Step by step: choosing the biaxial strain in the (0001) plane for a wanted density in MgZnTe2 (P3m1)

Here we want to know what biaxial strain in the (0001) plane brings the density of MgZnTe2 (P3m1) to 4.609 g/cm³, within a tolerance of 0.010 g/cm³. Each step is a calculation with PBEsol using VASP 6.6.1. You cannot pick any value you like here. Runs are possible at -2.4, -1.2, 0, +1.2 and +2.4 %, and at no other settings.

To begin, a run at 0 % yields 4.680 g/cm³. So far the value is too high. Since stretching a crystal usually lowers its density, the next setting should lie on the side this points to, so we try +2.4 %. It gives 4.538 g/cm³. Next, we draw a straight line through the last two points. It meets the target near +1.2 %, so we run at +1.2 %, the closest setting, and get 4.608 g/cm³. That is within the tolerance of the target, so the search is finished.

Below, each run from the steps above appears once, in the same order as in the text.

```
strain (%)  density (g/cm³)
0                     4.680
2.4                   4.538
1.2                   4.608
```